Zn2SeS (R3m): adjusting strain along [0001] under uniaxial stress to reach a given band gap

This entry determines, by r2SCAN calculations in GPAW 26.7.0, the strain along [0001] under uniaxial stress at which Zn2SeS (R3m) attains a band gap of 2.143 eV within 0.010 eV. The structures used here had been relaxed beforehand with PBEsol, not with the method of the calculations themselves. The available settings are limited to -1.2, 0, +1.2 and +2.4 %. No other settings can be run.

A first calculation at 0 % yields 2.096 eV. Too low. To find the direction I need a second point, and at −1.2 % I obtain 2.149 eV. That meets the target: at −1.2 % the value is 2.149 eV, after two runs in all. Interpolation between the runs puts exactly 2.143 eV at about −1.06 %.